We want the strain along [001] under uniaxial stress at which Si3GeSn2N8 (Pm) has a band gap of 2.291 eV, give or take 0.005 eV. I used r2SCAN in VASP 6.6.1 to find it. The runs are limited to -2.4, -1.2, 0, +1.2 and +2.4 %.

At -2.4 %, the first result is 2.196 eV. My first run sat at the very end of the available settings. Its value came out too low. So the search can only move in one direction. I ran -1.2 % next. The result is 2.236 eV.

A straight line through the last two runs reaches the target at about +0.4 %. The nearest available setting is 0 %, which gives 2.268 eV. Drawing a straight line through the last two points puts the target near +0.9 %. The nearest setting I can use is +1.2 %. It gives 2.292 eV. That is within the tolerance, so the search stops here.